Among 11 crystals of two elements, I look for one whose elastic constant C11 is 41 GPa within 7 GPa. Each candidate gets its own MEAM calculation in LAMMPS.

I list below the known volume per atom of the candidates, as obtained in earlier calculations.

| candidate | structure | volume per atom (Å³) |
|---|---|---|
| NiCu4 | R-3m | 11.610 |
| Al4Co | R-3m | 15.018 |
| FeCo8 | I4/mmm | 11.174 |
| Mn3Co5 | Im-3m | 11.282 |
| Co7Pd3 | P3m1 | 12.346 |
| Fe2Ni | I4/mmm | 11.613 |
| AlN | rock salt | 8.560 |
| LiMg7 | Im-3m | 22.455 |
| Co7Pt | Fm-3m | 12.091 |
| MnCo | CsCl type | 11.384 |
| FeNi3 | Cu3Au type | 11.221 |

The choice follows what earlier results show for crystals of two elements, namely that the elastic constant C11 tends to fall as the volume per atom rises.

The search begins with Co7Pt. Its elastic constant C11 is 306 GPa.

That is too high, so I take a crystal with a larger volume per atom next: LiMg7, whose volume per atom is 22.455 Å³. It gives 44 GPa.

This is the crystal I was looking for, so the search ends here.